**Screening single layers by effective hole mass**

The task was to find, among 10 single layers, one whose effective hole mass was 0.263 mₑ within 0.050 mₑ. Candidates were calculated one at a time with PBE in GPAW.

The table below lists the band gap of each candidate from earlier calculations.

```
candidate    band gap (eV)
YInSe2Cl2            2.456
LuBiI6               3.006
BiPTe2Se             0.589
Sc2Te3               0.592
ZrHf3Se5S3           0.606
YInTe2Cl2            1.892
ZrHf2TiS8            0.706
Pb4S3O               0.890
CrSnTe3              0.310
Bi3Sb3Se5S4          0.625
```

Among single layers, earlier results had shown that the effective hole mass was mostly larger where the band gap was larger. We used this to pick candidates.

First, ZrHf3Se5S3 was calculated and gave 0.191 mₑ. To bring the value up, we picked ZrHf2TiS8, with a larger band gap of 0.706 eV, and obtained 0.234 mₑ. That matched the target of 0.263 mₑ, so the search stopped after two runs.